Target: an elastic constant C12 of 163.94 GPa within 6.00 GPa, among 10 crystals that contain aluminium. Each candidate was calculated individually with MACE-MPA-0+D3(BJ) using MACE. The mean nearest-neighbour distance of each candidate, taken from earlier calculations, is listed below.

| candidate | structure | mean nearest-neighbour distance (Å) |
|---|---|---|
| LaLuAl2O6 | P4/mmm | 1.9964 |
| ScZnAlO4 | R3m | 1.9690 |
| ScAlB2N4 | P-42m | 1.7281 |
| Y2Al2InN5 | R3m | 2.2286 |
| ScAlAg2O4 | P-6m2 | 2.0478 |
| Al6In2Te2Se3S3 | P3m1 | 2.5166 |
| Mg2Al2Te2S3 | P-3m1 | 2.4229 |
| AlIn2AsP2 | P3m1 | 2.4949 |
| AlAgSe2 | I-42d | 2.4605 |
| Al3InO6 | R3 | 1.8974 |

For crystals that contain aluminium, earlier results indicate that the elastic constant C12 tends to be lower when the mean nearest-neighbour distance is larger. This was used to select the next candidate.

The search starts with AlIn2AsP2, which gives 54.80 GPa.

The value lies below the target. LaLuAl2O6, whose mean nearest-neighbour distance is smaller at 1.9964 Å, was calculated next and gives 134.75 GPa.

Linear estimate: a mean nearest-neighbour distance of about 1.8144 Å. Nearest remaining candidate: Al3InO6, with 1.8974 Å. Result: 160.92 GPa.

This crystal is the one sought, and the search ends after three runs.